We search 12 crystals of four elements for a crystal whose effective electron mass is 0.27 mₑ to within 0.03 mₑ. Each candidate is calculated separately with vdW-DF-cx, using SIESTA 5.4.2. The crystal structures used here had been relaxed beforehand with PBE.

The band gap of each candidate is known from earlier calculations and is listed in the table below.

\begin{tabular}{lr}
\hline
candidate & band gap (eV) \\
\hline
Sc3GaB2N6 (Cm) & 1.694 \\
Sr4AlSbO8 (C2/m) & 2.321 \\
LaYH2O2 (P4/nmm) & 2.325 \\
CaIn2Si2O8 (P-3c1) & 2.679 \\
ZrHfCd2O6 (I4/m) & 1.161 \\
Sr2ZrPbO6 (P4/mbm) & 1.109 \\
Y2ZrS2N2 (P-6m2) & 0.772 \\
GaIn2BN4 (Pm) & 0.498 \\
Al2In2BN5 (R3m) & 0.457 \\
Sc2Al2InN5 (Cm) & 1.613 \\
HfTiCd2O6 (I4/m) & 1.410 \\
Rb3NaMg4F12 (Im-3m) & 6.763 \\
\hline
\end{tabular}

For crystals of four elements, earlier results suggest that the effective electron mass is mostly larger where the band gap is larger. We use this as a guide.

Starting with Rb3NaMg4F12, we obtain 0.50 mₑ. Since the result is above the target, the next candidate should have a smaller band gap. We choose CaIn2Si2O8 (2.679 eV), which gives 0.46 mₑ. The value is too high. Sc3GaB2N6, whose band gap is smaller at 1.694 eV, comes next and gives 1.55 mₑ. The result for Sc3GaB2N6 moved away from the target, against the rule of thumb, so the band gap is not the only factor. We continue the search. Since the result is above the target, the next candidate should have a smaller band gap. We choose Al2In2BN5 (0.457 eV), which gives 0.16 mₑ. A linear estimate from the last two results places the target near a band gap of 0.555 eV. The nearest remaining candidate is GaIn2BN4 (0.498 eV), which yields 0.10 mₑ. This goes against the rule: GaIn2BN4 is further from the target, not closer. The band gap evidently does not decide everything, and the search goes on. Because the last result is too low, the next choice is ZrHfCd2O6, a crystal with a larger band gap (1.161 eV). It gives 0.27 mₑ. That is within the tolerance, so the search ends with this crystal.